The task is to find a crystal with a Fermi velocity of 2.564 ×10⁵ m/s, within 0.200 ×10⁵ m/s, among 10 crystals that contain carbon. Each candidate is calculated separately with rev-vdW-DF2 in Quantum ESPRESSO. The calculations start from structures relaxed with another method, PBE. The candidates and their known mean atomic masses appear in the table.

```
candidate,structure,mean atomic mass (u)
Ti2CN,P4/mmm,30.44
TaNbC2,R-3m,74.47
ZrWBC,R3m,74.47
ZrTaSiC,R3m,78.07
HfTaSiC,R3m,99.88
TaWCN,P3m1,97.70
Hf2CN,P4/mmm,95.75
TaWPC,P3m1,101.94
TaNbSiC,R3m,78.49
NbWC2,R-3m,75.19
```

Among crystals that contain carbon, a higher mean atomic mass has in earlier results mostly gone together with a lower Fermi velocity. The search draws on this tendency.

A first calculation for Ti2CN gives a Fermi velocity of 5.901 ×10⁵ m/s.

Since the value is too high, the next candidate should have a higher mean atomic mass. For ZrWBC (74.47 u), the result is 4.443 ×10⁵ m/s.

This is too high, so a crystal with a higher mean atomic mass comes next. It is TaWCN, with a mean atomic mass of 97.70 u, and it gives 2.912 ×10⁵ m/s.

The value lies above the target. A higher mean atomic mass is called for, and TaWPC, at 101.94 u, gives 2.670 ×10⁵ m/s.

This lies within the tolerance. This crystal is the one that was sought.